The band gap of ScAlN2 (C2/m) as a function of strain along [001] under uniaxial stress

Goal: a band gap of 0.49 eV for ScAlN2 (C2/m), within 0.01 eV, by choice of strain along [001] under uniaxial stress. The runs are done with PBEsol in the unnamed code. Only the settings -3, -2, -1 and 0 % are available for runs.

Starting at −1 % gives 0.62 eV.

Since the value is too high and the direction is unknown, we try −3 %. This gives 0.49 eV.

This meets the target of 0.49 eV within the tolerance, and the search stops.